This section determines the strain along [0001] under uniaxial stress at which the electronic permittivity of AlAgO2 (P6_3/mmc) reaches 5.31, within 0.01. The question is answered by calculations with r2SCAN in the unnamed code. Results can be obtained at 0, +1, +2 and +3 %, and at no other settings.

An initial calculation at +1 % yields 5.35. As the value is too high and the direction of change is not yet known, a second run at 0 % is performed, with a result of 5.31. This agrees with the target within the tolerance, so no further calculation is required.